### Identifying a crystal with a specified mean nearest-neighbour distance among crystals that contain aluminium

Which of 13 crystals that contain aluminium has a mean nearest-neighbour distance of 2.0494 Å, to within 0.0200 Å? To answer this, candidates are calculated one after another with r2SCAN+rVV10, using VASP.

The known values of mean atomic mass for the candidates are collected in the table below.

| candidate | structure | mean atomic mass (u) |
|---|---|---|
| LaScAl2O6 | P4/mmm | 33.38 |
| Al2Ge2O5 | P-3m1 | 31.02 |
| AlIn3As4 | P3m1 | 83.89 |
| LiAlO2 | I4_1/amd | 16.48 |
| Ti2Al3PtRu4 | R3m | 77.60 |
| GaAlAs2 | R3m | 61.64 |
| LaAlO3 | P3m1 | 42.78 |
| Al2Cu | P4/mmm | 39.17 |
| AlRh | CsCl type | 64.95 |
| AlGaSbN | P3m1 | 58.12 |
| AlAgSb2Te5 | P3m1 | 112.93 |
| AlSbAsP | R3m | 63.66 |
| Al3AsP2 | P3m1 | 36.30 |

Among crystals that contain aluminium, earlier results indicate that a higher mean atomic mass mostly goes with a larger mean nearest-neighbour distance. The selection of candidates is guided accordingly.

1. The first candidate is AlRh, whose mean nearest-neighbour distance comes out as 2.5764 Å.
2. The last result is too high, so a crystal with a lower mean atomic mass was taken next: LiAlO2, with a mean atomic mass of 16.48 u. It gave 1.8917 Å.
3. A straight line through the last two results places the target at a mean atomic mass of about 27.64 u. Of the remaining candidates, Al2Ge2O5 comes nearest, at 31.02 u, and it gave 2.0504 Å.

The result matches the target of 2.0494 Å, so this is the crystal that was looked for.